The aim is the pressure at which the lattice parameter b of BaZrAl2O6 (P2_1/c) comes to 5.082 Å, within 0.006 Å. The runs use PBEsol in VASP. Only the settings 0, 2.5, 5 and 10 GPa can be computed.

Starting at 0 GPa, the value is 5.195 Å. It is known that pressure usually shortens the lattice parameters. The value so far is too high, so the search continues with 2.5 GPa, which yields 5.164 Å. The linear estimate from the last two runs is about 9.1 GPa. The closest setting available is 10 GPa, which gives 5.082 Å. That result meets the target of 5.082 Å within the tolerance. The search stops after three runs.